Target: a volume per atom of 11.684 Å³ ± 0.007 Å³ for NiRu (P4/mmm). Runs with LDA in SIESTA vary the strain along [100] under uniaxial stress until the target is met. Runs are possible only at -1.5, 0, +1.5 and +3 %.

At −1.5 %, the first result is 11.582 Å³.

Because stretching a crystal usually gives it more volume, a value that is too low calls for a step toward 0 %. That run yields 11.634 Å³.

A straight line through the last two results puts the target at roughly +1.4 %. At +1.5 %, the nearest setting available, the value is 11.686 Å³.

That is within the tolerance. The search ends after three runs.